Which of the films with (100) faces has the wanted minimum direct gap: work so far

Among 11 films with (100) faces, we want one with a minimum direct gap of 1.98 eV, accepting a deviation of up to 0.10 eV. The candidates are run one by one with PBE in VASP 6.6.1.

Below are the values of mean nearest-neighbour distance for all candidates, as obtained in earlier calculations.

| candidate | crystal structure | film | mean nearest-neighbour distance (Å) |
|---|---|---|---|
| Sr2ZrTiO6(100) | I4/m | 5.7 Å | 2.0270 |
| BaLaGaO4(100) | I4mm | 4.0 Å | 2.1574 |
| LiAgF2(100) | Pmn2_1 | 9.4 Å | 1.9552 |
| ZnSiN2(100) | Pna2_1 | 10.6 Å | 1.7748 |
| Mg3ZnO4(100) | I4/mmm | 10.7 Å | 2.1156 |
| HfO2(100) | P4_2/nmc | 3.6 Å | 1.9889 |
| Al2InAs2P(100) | Imm2 | 4.1 Å | 2.4039 |
| Cd3TeSeS(100) | Imm2 | 8.9 Å | 2.6157 |
| RbCuTe(100) | P4/nmm | 11.8 Å | 2.8795 |
| ZrTiO4(100) | I-4m2 | 5.9 Å | 1.9079 |
| InTe(100) | I4/mcm | 4.3 Å | 3.0337 |

We let earlier results guide the search. For films with (100) faces, those with a larger mean nearest-neighbour distance have mostly shown a smaller minimum direct gap. For the first candidate, HfO2(100), the result is 3.99 eV. Since the value is too high, we picked RbCuTe(100), which has a larger mean nearest-neighbour distance of 2.8795 Å. The result is 0.59 eV. The last two results define a straight line that reaches the target at a mean nearest-neighbour distance of about 2.5154 Å. Among those left, Cd3TeSeS(100) is closest (2.6157 Å), and its result is 1.16 eV. A straight line through the last two results puts the target at a mean nearest-neighbour distance of about 2.2362 Å. Of the remaining candidates, BaLaGaO4(100) (2.1574 Å) comes nearest, and it gives 2.58 eV. Drawing a straight line through the last two results, we expect the target at a mean nearest-neighbour distance of roughly 2.3510 Å. Al2InAs2P(100), with 2.4039 Å, is the nearest remaining candidate and gives 1.95 eV. This crystal is the one we were looking for, so the search stops here.